The aim is to find the pressure that brings the lattice parameter a of TaPb2BiO6 (P4/mmm) to 4.2198 Å within 0.0060 Å. We calculate this with PBE in VASP 6.6.1. We compute this quantity only at 0, 3, 6 and 12 GPa.

We start at 0 GPa and obtain 4.2740 Å.
The value so far is too high. Since pressure usually shortens the lattice parameters, the next run uses 6 GPa, which gives 4.2063 Å.
Since the results at 0 GPa and 6 GPa bracket the target, we choose 3 GPa, between them, and obtain 4.2380 Å.
Between 3 GPa and 6 GPa, two adjacent settings, the result passes through the target of 4.2198 Å without either run landing within the tolerance. The better of the two is 6 GPa, at 4.2063 Å. A linear estimate puts the crossing at roughly 4.7 GPa.